# Target density for ScInN2 (P2/m): a scan over share of Sc replaced by Al

The target is a density of 6.426 g/cm³ for ScInN2 (P2/m), with a tolerance of 0.009 g/cm³. The setting varied is the share of Sc replaced by Al. Each run uses PET-OMat-S in UPET 0.3.1. Only the settings 0, 33.3, 66.7 and 100 % were available for the runs.

The first run, at 33.3 %, gives 6.393 g/cm³. The target is higher than this. A second point at 0 % is taken to find the direction. It returns 6.343 g/cm³. Fitting a straight line to the last two runs points to about 55 %. We take 66.7 % as the nearest option. The result is 6.427 g/cm³. The tolerance is met, and the search stops after three runs.